The aim is to find, among 11 films with (0001) faces, one with a surface energy of 2.203 J/m², to within 0.080 J/m². Candidates are calculated one after another with PET-OMat-S, using UPET 0.3.1.

The table below collects the mean nearest-neighbour distance for every candidate, as found in earlier calculations.

| candidate | crystal structure | film | mean nearest-neighbour distance (Å) |
|---|---|---|---|
| Ga2O3(0001) | R-3c | 6.7 Å | 1.8870 |
| TiZnO3(0001) | R-3 | 4.6 Å | 1.8980 |
| K3P(0001) | P6_3/mmc | 20.3 Å | 3.3483 |
| VSi2(0001) | P6_422 | 10.6 Å | 2.4701 |
| Pb(0001) | hcp | 14.9 Å | 3.4832 |
| Zr3CN(0001) | R-3 | 10.5 Å | 2.2095 |
| In(0001) | hcp | 10.5 Å | 3.3109 |
| LuAl3(0001) | P6_3/mmc | 9.2 Å | 2.8525 |
| Te(0001) | P3_221 | 13.9 Å | 2.8463 |
| Al(0001) | P6_3/mmc | 11.8 Å | 2.8397 |
| SiO2(0001) | P3_121 | 12.7 Å | 1.6062 |

Among films with (0001) faces, a larger mean nearest-neighbour distance has mostly gone with a lower surface energy in earlier results. The search uses this to pick candidates.

The first candidate is In(0001), with a surface energy of 0.249 J/m².

The result is too low. We move to a crystal with a smaller mean nearest-neighbour distance, Ga2O3(0001) (1.8870 Å), which gives 0.838 J/m².

That is below the target, so the next candidate has a smaller mean nearest-neighbour distance: SiO2(0001), at 1.6062 Å. It gives 2.240 J/m².

The result is within the tolerance. This is the crystal we were searching for.